**Search over biaxial strain in the (001) plane for a target density of SnPb4Te3S2 (C2/m)**

Calculations with PBEsol in VASP were used to find the biaxial strain in the (001) plane giving SnPb4Te3S2 (C2/m) a density of 7.648 g/cm³, within 0.010 g/cm³. Runs were possible only at the following settings: -1, -0.5, 0, +0.5 and +1 %.

The search began at 0 %, which gave 7.752 g/cm³. Because stretching a crystal usually lowers its density and the value so far was too high, the setting +1 % was tried next. It gave 7.646 g/cm³. The result fell within the tolerance, and no further runs were needed.